# Dependence of the band gap of Cd3TeSe2 (P3m1) on the shear strain between [1-100] and [11-20]

The aim is to find the shear strain between [1-100] and [11-20] at which the band gap of Cd3TeSe2 (P3m1) reaches 0.496 eV, within 0.005 eV. Calculations with r2SCAN+D4 in VASP 6.6.1 are used to answer this. The atomic positions and cell shapes were optimized in advance with another method, PBE. Calculations are available only at the settings 0, +1.2, +2.4 and +3.6 %.

A first calculation at +2.4 % gives a value of 0.424 eV.

Since the result is too low and its dependence on the setting is not yet known, a second calculation is made at +1.2 %, giving 0.460 eV.

From the last two runs, a linear estimate puts the target at roughly 0.0 %. At 0 %, the nearest setting available, the result is 0.493 eV.

Since this value is within the tolerance of the target value, no further runs are needed.